# Using pressure to adjust the volume per atom of Sr2MgTeO6 (P4/mmm)

Calculations with r2SCAN+D4 in VASP 6.6.1 are used to answer one question: at which pressure does Sr2MgTeO6 (P4/mmm) reach a volume per atom of 12.238 Å³, within 0.030 Å³? Only a fixed set of settings can be run: 0, 2, 4 and 6 GPa.

We start at 0 GPa. The result is 12.809 Å³.

Here the result is too high. Since pressure lowers the volume per atom, we can tell where to look rather than guess. The next run uses 4 GPa, and it yields 12.412 Å³.

Following the straight line through the last two runs leads to about 5.8 GPa. So the next run is at 6 GPa, which yields 12.238 Å³.

That is close enough to 12.238 Å³, and we can stop here.

The following table sums up the runs. They are listed in the same order as they were performed.

\begin{tabular}{lr}
\hline
pressure (GPa) & volume per atom (Å³) \\
\hline
0 & 12.809 \\
4 & 12.412 \\
6 & 12.238 \\
\hline
\end{tabular}